### Finding the biaxial strain in the (0001) plane at which ZnS (wurtzite) reaches a target strain normal to the plane

Here the biaxial strain in the (0001) plane is varied until the calculated strain normal to the plane of ZnS (wurtzite) lies within 0.1 % of 1.1 %. All runs use PBE in VASP 6.6.1. Calculations are limited to a fixed set of settings, namely -2, -1, +1 and +2 %.

The first run, at -1 %, gives 0.6 %.
The value obtained so far is too low. Because a crystal that is stretched in a plane usually gets thinner across it, the search moves to -2 %, which gives 1.2 %.
This result lies within the tolerance around the target of 1.1 %, so the search stops here after two runs.
An interpolation between the calculated points places the exact value of 1.1 % at about -1.83 %.